We looked for a crystal among 11 crystals with the rock-salt structure whose cohesive energy is 3.4 eV/atom, within 0.1 eV/atom, calculating one candidate at a time using PBEsol in VASP. The geometries used here come from an earlier relaxation with AFQMC, not with the method that produced the tabulated values. The table below gives the mean atomic mass of each candidate, which is known beforehand.

| candidate | mean atomic mass (u) |
|---|---|
| PbTe | 167 |
| BaO | 77 |
| CdS | 72 |
| MgO | 20 |
| MgS | 28 |
| SrO | 52 |
| BeO | 13 |
| CaO | 28 |
| MgSe | 52 |
| PbS | 120 |
| MgTe | 76 |

Among crystals with the rock-salt structure, a higher mean atomic mass has mostly gone with a lower cohesive energy in earlier results, and the search uses this. The search begins with BeO, which gives 6.1 eV/atom. Since the value is too high, the next candidate should have a higher mean atomic mass. That is PbS, at 120 u, and it yields 3.9 eV/atom. That is too high, so a crystal with a higher mean atomic mass comes next: PbTe, with a mean atomic mass of 167 u. It gives 3.5 eV/atom. That matches the target of 3.4 eV/atom, and the search ends with this crystal.